Here the goal is a strain normal to the plane of -0.997 % for HgCdSe2 (P-4m2), within 0.100 %, and the setting to vary is biaxial strain in the (001) plane. All runs use revPBE in SIESTA. As for the grid, it covers -1, -0.5, +0.5 and +1 % and nothing in between, since no other settings could be run.

I began at -0.5 % and got 0.771 %.

Given that a crystal that is stretched in a plane usually gets thinner across it and that the result is too high, +1 % is next. That run returned -1.481 %.

The last two results, joined by a straight line, hit the target at roughly +0.68 %. So next is +0.5 %, giving -0.736 %.

Neither +0.5 % nor +1 % gets within tolerance, although -0.997 % lies between their results and no setting sits between them. Best of the two is +0.5 % with -0.736 %. Linear interpolation suggests the target corresponds to about +0.68 %.